## Pressure required for a target lattice parameter a in Ru (hcp)

The aim was a lattice parameter a of 2.6910 Å for Ru (hcp), with a tolerance of 0.0010 Å, reached by varying the pressure. All runs were done in UPET 0.3.1 at the PET-OMAD-S level. Runs were available for 0, 3, 6 and 9 GPa, and only for these.

The run at 3 GPa came first and yielded 2.6826 Å.

The result up to this point was too low, and pressure usually shortens the lattice parameters. The search accordingly moved to 0 GPa, where the value was 2.6912 Å.

Since this met the target within the tolerance, the search was complete after two runs.